We screen 10 point defects in crystals that contain silicon for a defect formation energy of 1.37 eV, with a tolerance of 0.10 eV. Each calculation uses LDA in CP2K 2026.2 and treats a single candidate.

Earlier calculations give the maximum shift of a host atom of each candidate, as listed below.

| candidate | crystal structure | defect | max. shift of a host atom (Å) |
|---|---|---|---|
| SnGeSiC | P3m1 | Ge-on-Sn antisite, cell of 36 atoms | 0.136 |
| CoNiSi4 | R-3m | Co-on-Ni antisite, cell of 24 atoms | 0.028 |
| Si5Ge2SnC4 | Cm | C vacancy (site 2 of 4), cell of 23 atoms | 0.208 |
| Si6Ge7Sn | R3 | Sn-on-Si antisite (site 1 of 2), cell of 28 atoms | 0.163 |
| ZrTiSi4 | Amm2 | Zr-on-Ti antisite, cell of 30 atoms | 0.068 |
| SiGe2SnO8 | P2 | O vacancy (site 4 of 4), cell of 23 atoms | 0.306 |
| Zr4Co7Si6 | Im-3m | Si-on-Co antisite (6-fold site), cell of 34 atoms | 0.084 |
| Mg4SiGe | P4/mmm | Ge-on-Si antisite, cell of 24 atoms | 0.000 |
| Mg6SiGe2 | Immm | Si interstitial, cell of 37 atoms | 0.348 |
| NaAlSi | P4/nmm | Al-on-Na antisite, cell of 24 atoms | 0.089 |

In earlier results for point defects in crystals that contain silicon, a larger maximum shift of a host atom usually accompanies a higher defect formation energy. Candidates are chosen with this in mind.

The first candidate is the Si interstitial in Mg6SiGe2. Its defect formation energy comes out as 2.61 eV. The value lies above the target, so we move to a smaller maximum shift of a host atom. The O vacancy in SiGe2SnO8 has 0.306 Å and gives 4.45 eV. The O vacancy in SiGe2SnO8 departs from the expected trend. Its result lies further from the target. Other factors besides the maximum shift of a host atom must matter. Since the value is above the target, we try the Al-on-Na antisite in NaAlSi, with a smaller maximum shift of a host atom of 0.089 Å. This gives 1.34 eV. The target, 1.37 eV, is thus met by this crystal. In total the search took three runs.